The question is which of 10 crystals that contain titanium has a density of 9.02 g/cm³, to within 0.20 g/cm³. The density is calculated for one candidate at a time with VASP at the PBE level.

The mean atomic mass is already known for every candidate and is listed in the following table.

| candidate | mean atomic mass (u) |
|---|---|
| TiNbAl2Co4 (P4/mmm) | 53.8 |
| Hf2TiTaO8 (P-4m2) | 59.5 |
| TiTaSiGe (Pmn2_1) | 82.4 |
| Hf3Ti5N8 (P4/mmm) | 55.4 |
| Ti3GeAs4O2 (P1) | 54.8 |
| ZrTiSi2 (Cmmm) | 48.8 |
| Ti2VWSi4 (Pmm2) | 55.4 |
| ZrHf2TiO8 (I-42m) | 52.0 |
| Hf2Ti2WN5 (Imm2) | 70.7 |
| TiMoHN (R3m) | 39.7 |

Earlier results for crystals that contain titanium show that those with a higher mean atomic mass mostly have a higher density, and this guides the choice of candidate.

1. For Hf3Ti5N8, the first crystal calculated, the density is 8.77 g/cm³.
2. This is too low, so a crystal with a higher mean atomic mass is taken next: Hf2TiTaO8, whose mean atomic mass is 59.5 u. It gives 9.10 g/cm³.

The result agrees with the target of 9.02 g/cm³ to within the tolerance, so this crystal is the one required.